For HfTi3Si4 (Pm), the strain along [100] under uniaxial stress is sought at which the mean nearest-neighbour distance equals 2.4699 Å within 0.0020 Å. All runs use PBEsol in VASP. Of all possible settings, only -4.5, -3, -1.5 and 0 % are covered by calculations.

The search begins at 0 %, with a result of 2.4922 Å. It is known that stretching a crystal usually moves its atoms apart. With the current value too high, the next run uses −1.5 % and yields 2.4817 Å. The last two runs, joined by a straight line, point to roughly −3.2 %. −3 % is the closest setting available and yields 2.4686 Å. With that, the result lies within the tolerance, and the search stops after three runs.